Task: find which of 10 crystals that contain magnesium has a Debye temperature of 341.9 K, within 10.0 K. Debye temperature is calculated one candidate at a time with MACE-MPA-0 in MACE. The table gives the known mean atomic mass of every candidate.

```
candidate,mean atomic mass (u)
Mg2GeO4 (P-3m1),26
MgZrO3 (R-3),33
Mg2Cd4Se3S3 (P-3m1),69
CaMgV2P4 (P4/mmm),36
MgNi2Sn (Heusler),65
MgZn3Cd3O7 (Cm),48
MgMoPb2O6 (C2/m),63
LiMg2Hg (Heusler),64
Mg4HfSiO8 (C2/m),31
MgBe3O4 (Pm),14
```

The choice is guided by earlier results for crystals that contain magnesium: where the mean atomic mass is higher, the Debye temperature is mostly lower.

The search starts with Mg2Cd4Se3S3: Debye temperature is 272.9 K.

The result is below target. Next is MgMoPb2O6, with a lower mean atomic mass of 63 u, giving 367.6 K.

A straight line through the last two results puts the target at a mean atomic mass of about 65 u. Closest among those left is MgNi2Sn (65 u), which gives 345.9 K.

With this result inside the tolerance, this crystal is the answer. The search ends.